The target is a shear modulus of 22.0 GPa, with a tolerance of 1.0 GPa, among 11 crystals that contain arsenic. Each candidate is calculated separately with MACE-MPA-0+D3(BJ) in MACE.

The table lists the mean nearest-neighbour distance for each candidate, as obtained in earlier calculations.

| candidate | structure | mean nearest-neighbour distance (Å) |
|---|---|---|
| Ge2AsP | Cm | 2.4018 |
| In4AsP3 | Amm2 | 2.5710 |
| Ga3B2SbAs4 | R3m | 2.2645 |
| Ga2In2Sb3As | Pmm2 | 2.6260 |
| In8As7P | I-42m | 2.6224 |
| Na3AsS4 | I-43m | 2.4348 |
| Zn2Sn2As3P | C2 | 2.4448 |
| BiSb6AsSe12 | Pm | 2.7958 |
| Be2SiGeAs3P | P1 | 2.2146 |
| Al4AsN3 | P-43m | 1.9860 |
| Al4As3P | P-43m | 2.4032 |

The choice follows a trend seen in earlier results for crystals that contain arsenic: those with a larger mean nearest-neighbour distance mostly have a lower shear modulus. For Be2SiGeAs3P, the first candidate, the result is 46.5 GPa. That is too high, so the next pick has a larger mean nearest-neighbour distance: Ga2In2Sb3As, with 2.6260 Å. It gives 20.9 GPa. A linear estimate from the last two points places the target near a mean nearest-neighbour distance of 2.6083 Å. The nearest candidate left is In8As7P (2.6224 Å), which gives 21.4 GPa. That is within the tolerance, so this crystal is the one being looked for.